We seek the biaxial strain in the (0001) plane at which Zr3CN2 (P-3m1) attains a density of 6.822 g/cm³, within 0.020 g/cm³, using SevenNet-0 calculations in SevenNet 0.13.0. Calculations are, however, available only at -2, -1, 0, +1 and +2 %, so the answer must be drawn from these settings alone.

We begin at -2 %, which gives 7.046 g/cm³. -1 % is the setting taken next. The reasoning is straightforward: the value is at present too high, and stretching a crystal usually lowers its density. At -1 % the calculation gives 6.966 g/cm³. A linear estimate from the last two points places the target near +0.8 %, so the next run is at +1 %, the closest setting available. It gives 6.814 g/cm³. This falls within the tolerance, and the search concludes after three runs.